The maximum zone-centre phonon frequency without LO shift of crystals of space group Immm: finding a suitable crystal

Which of 15 crystals of space group Immm has a maximum zone-centre phonon frequency without LO shift of 383.97 cm⁻¹, within 20.00 cm⁻¹? To answer this, we calculate the maximum zone-centre phonon frequency without LO shift of one candidate after another with MACE-MPA-0 in MACE.

Each candidate's mean atomic mass is known already, and the table below lists it.

| candidate | mean atomic mass (u) |
|---|---|
| Fe3Pt2 | 112 |
| Ce2HfO6 | 62 |
| Ti2MoN3 | 39 |
| Rb2NiTe2 | 97 |
| LuBi2N3 | 106 |
| WMo3Si8 | 58 |
| Co2PdSi6 | 44 |
| CrGaF5 | 31 |
| TaNb2Al9 | 51 |
| TaNbAl2O8 | 38 |
| TiNb2N3 | 46 |
| Co4Pd | 68 |
| VPt2 | 147 |
| CrInF5 | 37 |
| YGa2N3 | 45 |

For crystals of space group Immm, earlier results indicate that the maximum zone-centre phonon frequency without LO shift is mostly lower where the mean atomic mass is higher. The choice of candidate is guided accordingly. Starting with Ti2MoN3, we obtain 487.66 cm⁻¹. As the result is too high, we proceed to WMo3Si8, whose mean atomic mass of 58 u is higher. The calculation gives 393.83 cm⁻¹. The value is within the tolerance of the target, and this crystal is the one sought.